Finding the biaxial strain in the (10-10) plane that gives LuCuSn (P6_3mc) the wanted in-plane stress

At which biaxial strain in the (10-10) plane does the in-plane stress of LuCuSn (P6_3mc) come to 1.91 GPa, within 0.20 GPa? Calculations with PBEsol in GPAW answer this. Only the settings -1.6, -0.8, +0.8 and +1.6 % can be used for the calculations.

The search begins at -1.6 %. The result is -2.87 GPa. So far the result is too low. It is known that more stretching needs more tensile stress, and this points to +0.8 % as the next setting. That run gives 1.31 GPa. Going the same way, further than before, the run at +1.6 % gives 2.55 GPa. Since +0.8 % and +1.6 % are adjacent settings and their results enclose 1.91 GPa without meeting the tolerance, no setting satisfies the search. The nearest result, 1.31 GPa, belongs to +0.8 %. Linear interpolation between the two results suggests about +1.19 % for 1.91 GPa.